Finding a set maximum atomic spin moment among crystals that contain manganese

Which of 10 crystals that contain manganese has a maximum atomic spin moment of 2.29 μB, within 0.07 μB? Runs with PBEsol in Quantum ESPRESSO test one candidate at a time.

Earlier calculations give the volume per atom of each candidate. The table lists them.

| candidate | volume per atom (Å³) |
|---|---|
| MnAsO3 (R3m) | 12.5 |
| Mn7Pd6Pt (P4/mmm) | 14.4 |
| MgMn2Ni4Si (R-3m) | 11.7 |
| Ba3Mn2RhO9 (R3m) | 12.9 |
| Sr2MnCoO6 (P4/mmm) | 10.8 |
| LiMnO2 (Fddd) | 9.0 |
| V2MnCo (P4/mmm) | 11.5 |
| La2MnSnO6 (C2/m) | 13.3 |
| MgMn3Te4 (P-4m2) | 30.3 |
| MnCr2Sb3 (P-3m1) | 19.2 |

The choice uses a trend seen before in crystals that contain manganese. Crystals of this kind with a larger volume per atom mostly have a larger maximum atomic spin moment.

1. Start with La2MnSnO6. The run gives 3.97 μB.
2. This is too high. The next choice is Sr2MnCoO6, whose volume per atom is smaller, at 10.8 Å³. It gives 2.19 μB.
3. A straight line through the last two results puts the target at a volume per atom of about 10.9 Å³. Of the candidates left, V2MnCo comes nearest with 11.5 Å³, and it gives 1.15 μB.
4. This step went away from the target, although the rule of thumb said otherwise. So the volume per atom does not explain everything. V2MnCo is set aside, and the search continues. Since the value is too low, we pick Ba3Mn2RhO9, whose volume per atom is larger at 12.9 Å³. The calculation gives 2.24 μB.

This is the crystal we were looking for. No further candidate is needed.